This brief records a search among 11 crystals of four elements for a maximum zone-centre phonon frequency without LO shift of 201.41 cm⁻¹ (tolerance 20.00 cm⁻¹). Each candidate is calculated in turn with VASP at the PBEsol level. Earlier calculations provide the mean nearest-neighbour distance for every candidate, as given in the following table.

| candidate | mean nearest-neighbour distance (Å) |
|---|---|
| Rb2Ca2SbAs (P4mm) | 3.199 |
| Ga2Ag2TeSe3 (Fmm2) | 2.505 |
| Ga4Sb2AsP (Pm) | 2.451 |
| TiHgCO (P3m1) | 1.939 |
| MgPb2SeS2 (P-3m1) | 2.831 |
| KNa2LiO2 (I4mm) | 2.122 |
| AlCuAgIr (P3m1) | 2.565 |
| ZrHfSe2S2 (C2) | 2.424 |
| Ga6Sb3AsP2 (P3m1) | 2.473 |
| NaSc2AgO4 (C2/m) | 2.162 |
| K2Mg2SbP (P4mm) | 2.981 |

Previous calculations on crystals of four elements show that a lower maximum zone-centre phonon frequency without LO shift is mostly found together with a larger mean nearest-neighbour distance. The next candidate is chosen with this in mind. The first result, for Ga4Sb2AsP, is 339.71 cm⁻¹. The result is too high, so a crystal with a larger mean nearest-neighbour distance is taken next: MgPb2SeS2, with a mean nearest-neighbour distance of 2.831 Å. It gives 245.76 cm⁻¹. On a linear estimate from the last two results, a mean nearest-neighbour distance of roughly 3.010 Å is required. The nearest remaining candidate is K2Mg2SbP, at 2.981 Å, which yields 301.47 cm⁻¹. Against expectation, K2Mg2SbP gives a value further from the target. Mean nearest-neighbour distance evidently does not decide the outcome alone, and the search proceeds. Being too high, the last result points to a larger mean nearest-neighbour distance. Rb2Ca2SbAs, with 3.199 Å, is calculated next and gives 208.32 cm⁻¹. Since the value is sufficiently close to the target of 201.41 cm⁻¹, this is the crystal that was being looked for. The search required four runs.